Finding the share of P replaced by N that gives AlP (zinc blende) a wanted longitudinal speed of sound

The task: find the share of P replaced by N at which AlP (zinc blende) has a longitudinal speed of sound of 9.20 km/s, to within 0.10 km/s. Each run is a PET-OMAD-S calculation in UPET. Keep in mind that runs can be done at 0, 25, 50, 75 and 100 % and nowhere in between.

A first run at 0 % gives 7.71 km/s. The first result, taken at an end of the range, was too low. That leaves settings on one side only, so we go on with 50 %, which yields 8.70 km/s. A straight line through the last two runs reaches the target at about 75 %. The nearest available setting is 75 %, which gives 9.26 km/s. The result is within the tolerance, so no more runs are needed. The search took three runs.